I wanted to know at which share of Ga replaced by Al the mean nearest-neighbour distance of GaAgO2 (R-3m) would come to 2.018 Å, within 0.003 Å. This was worked out with PBEsol calculations in VASP. The only settings at which runs could be carried out were 0, 25, 50, 75 and 100 %.

The first setting tried was 25 %, and the result was 1.985 Å.

The value was below the target. Since one run could not show the direction, a second run was made at 0 %, which gave 2.018 Å.

This met the target of 2.018 Å within the tolerance, so the search was complete.